Screening crystals that contain phosphorus by their density

Our task is to find a crystal. It should have a density of 5.177 g/cm³, within 0.200 g/cm³. The candidates are 8 crystals that contain phosphorus, and we calculate them one by one with r2SCAN in VASP.

Each candidate has a known mean atomic mass. The following table lists them.

```
candidate,structure,mean atomic mass (u)
MgCo6P4,P-6m2,45.6
In4SbAsP2,C2,89.7
B4BiP3,Amm2,43.1
Li4PH,I4_1/a,10.0
Mg3SbAsP4,P-43m,43.7
CoPtAsP,Pmm2,90.0
Ga3In2P5,R3m,59.4
KCdP,P4/nmm,60.8
```

Earlier results for crystals that contain phosphorus show a trend. Those with a higher mean atomic mass mostly have a higher density. We use this to guide our choice.

The search starts at Mg3SbAsP4. There the density is 3.021 g/cm³.

This falls short of the target. Next we look for a higher mean atomic mass. We take KCdP, whose mean atomic mass is 60.8 u. It yields 3.913 g/cm³.

A straight line through the last two results puts the target at a mean atomic mass of about 85.0 u. Of the remaining candidates, In4SbAsP2 comes nearest (89.7 u), and it gives 5.208 g/cm³.

So this crystal matches the target of 5.177 g/cm³. We can stop the search now.